The question is at which biaxial strain in the (0001) plane the density of TiSnSeS3 (P3m1) reaches 4.39 g/cm³, within 0.01 g/cm³. It is answered by calculations with PBE+D3(BJ) in VASP. At settings other than 0, +0.8, +1.6 and +2.4 %, no runs could be done.

A first run is made at 0 %. It gives 4.48 g/cm³. The current result is too high, and stretching a crystal usually lowers its density. This fixes the side on which the next setting is chosen. At +1.6 % the calculation gives 4.40 g/cm³. The deviation from the target is now within the tolerance, and the search is concluded.